**The pressure at which Si2SnPb5 (P3m1) reaches a target lattice parameter c**

This section looks at the lattice parameter c of Si2SnPb5 (P3m1). We look for the pressure where it equals 14.963 Å, within 0.040 Å. All runs use PET-MAD-S 1.6 in UPET 0.3.1. Only the following settings are possible for the runs: 0, 1.5, 3 and 6 GPa.

We begin with a run at 0 GPa. It gives 15.388 Å. The value so far is too high. We know that pressure usually shortens the lattice parameters. So the next run used 3 GPa. It gave 15.088 Å. The last step went the right way, but not far enough. So we go further, to 6 GPa. This gives 14.878 Å. 3 GPa and 6 GPa are neighbouring settings. Their results enclose the target of 14.963 Å. Still, both miss the tolerance. The nearer result is for 6 GPa, at 14.878 Å. A straight line between them meets the target at about 4.8 GPa.

The next table shows every run in the order it was done.

| pressure (GPa) | c (Å) |
|---|---|
| 0 | 15.388 |
| 3 | 15.088 |
| 6 | 14.878 |